Target: a minimum direct gap of 3.5 eV, within 0.1 eV, among 13 crystals of space group P-1. Each candidate is calculated in turn with HSE06@PBE in GPAW. Before the calculations, each structure was relaxed with PBE. Known values of the mean atomic mass for the candidates:

```
candidate   mean atomic mass (u)
TaBi3O7                       84
Bi3SbO7                       78
Rb4SnO4                       58
Li2BiPF12                     30
HfNF                          70
RbCdGeAs2                     84
Na4TeO5                       30
CsTlAs2F12                    45
Li2BiSbF12                    36
BiSbAs2O10                    46
Li2BiAsF12                    33
MgAs2H4O8                     20
Bi3PO7                        70
```

The choice is guided by earlier results for crystals of space group P-1: where the mean atomic mass is higher, the minimum direct gap is mostly smaller.

Li2BiAsF12 comes first and gives 4.9 eV. To lower the result, Rb4SnO4 is chosen for its higher mean atomic mass of 58 u. It gives 3.8 eV. The value is above the target. A candidate with a higher mean atomic mass, Bi3PO7 at 70 u, gives 3.5 eV. This lies within tolerance, so this crystal is the one sought.